# Selecting one of the crystals that contain aluminium by its band gap

We search 11 crystals that contain aluminium for a band gap of 2.67 eV within 0.10 eV. The band gap of each candidate is calculated separately with MS2 in GPAW. The crystal structures had been relaxed beforehand with a different method, PBE. The table gives the known mean atomic mass for every candidate.

| candidate | structure | mean atomic mass (u) |
|---|---|---|
| AlGaInAs3 | Imm2 | 72.7 |
| AlInO3 | R3c | 38.0 |
| RbLaAl2As2 | Pm | 71.4 |
| Al4CuPt | I422 | 61.1 |
| AlInCu2O4 | P-3m1 | 41.6 |
| YAlGa2N4 | Cm | 38.9 |
| AlGa2N3 | R3 | 34.7 |
| AlGa2InP4 | Cm | 50.6 |
| Al3BAs2P2 | Pmm2 | 37.9 |
| AlAg | P4/mmm | 67.4 |
| ScAlBr4Cl2 | P-1 | 57.8 |

Earlier results for crystals that contain aluminium show that those with a higher mean atomic mass mostly have a smaller band gap. This guides the choice among the candidates.

For AlInCu2O4, the first candidate, the band gap is 0.52 eV.

The result is below the target. A lower mean atomic mass is chosen next: AlGa2N3, with 34.7 u, which gives 2.58 eV.

The crystal therefore meets the target. No further candidates were examined.